The question considered here is which of 8 crystals that contain nitrogen has a maximum zone-centre phonon frequency without LO shift of 690 cm⁻¹, within 7 cm⁻¹. The maximum zone-centre phonon frequency without LO shift is calculated for one candidate at a time with rev-vdW-DF2 in CP2K.

The bulk modulus of each candidate, known from earlier calculations, is listed in the table below.

```json
[
  {"candidate": "ScNbN2Cl2 (P-6m2)", "bulk modulus (GPa)": 57.37},
  {"candidate": "YN (rock salt)", "bulk modulus (GPa)": 166.59},
  {"candidate": "InN (wurtzite)", "bulk modulus (GPa)": 123.43},
  {"candidate": "YSc2N3 (Immm)", "bulk modulus (GPa)": 189.05},
  {"candidate": "YAlN2 (R-3m)", "bulk modulus (GPa)": 185.91},
  {"candidate": "HfN (rock salt)", "bulk modulus (GPa)": 277.90},
  {"candidate": "InBSbN (P3m1)", "bulk modulus (GPa)": 83.10},
  {"candidate": "NbN (WC type)", "bulk modulus (GPa)": 319.73}
]
```

The selection is guided by a trend found earlier for crystals that contain nitrogen: those with a higher bulk modulus tend to have a lower maximum zone-centre phonon frequency without LO shift.

YAlN2 is calculated first and gives 621 cm⁻¹. A lower bulk modulus is called for, as the last value was too low. For YN, with a bulk modulus of 166.59 GPa, the calculation gives 186 cm⁻¹. Against the expected tendency, YN lies further from the target. Evidently the bulk modulus does not determine the result alone. The search proceeds. As the result falls short of the target, the next candidate should have a lower bulk modulus. ScNbN2Cl2, with 57.37 GPa, gives 686 cm⁻¹. This crystal is the one sought, and the search concludes after three runs.